**Search over biaxial strain in the (001) plane for a prescribed density in Fe4Ni (Fmmm)**

The aim is to find the biaxial strain in the (001) plane at which the density of Fe4Ni (Fmmm) equals 9.04 g/cm³ to within 0.01 g/cm³. Calculations were performed with LDA in VASP. The computed settings are restricted to -1.5, -1, -0.5 and 0 %.

The search starts at -0.5 %, with a result of 9.10 g/cm³.

The value obtained so far is too high, and stretching a crystal usually lowers its density. The search therefore moved to 0 %, where the result is 9.04 g/cm³.

This meets the target: 0 %, with 9.04 g/cm³, after two runs.